# Which share of In replaced by Al gives In4As3P (Pmm2) the bulk modulus we want

Here's the question. At what share of In replaced by Al does the bulk modulus of In4As3P (Pmm2) reach 67.0 GPa, within 0.8 GPa? We answer it with PET-OMAD-S calculations in UPET. The choices are 0, 25, 50, 75 and 100 %. Those are the only settings we can run.

Let's begin at 100 %. We get 70.8 GPa.
Too high at the extreme setting. So we can drop that end and look only the other way. 75 % is next. The result is 66.9 GPa.
This one is within the tolerance. So we are finished. It took two runs.
Interpolated between the runs, the setting for exactly 67.0 GPa is about 75.6 %.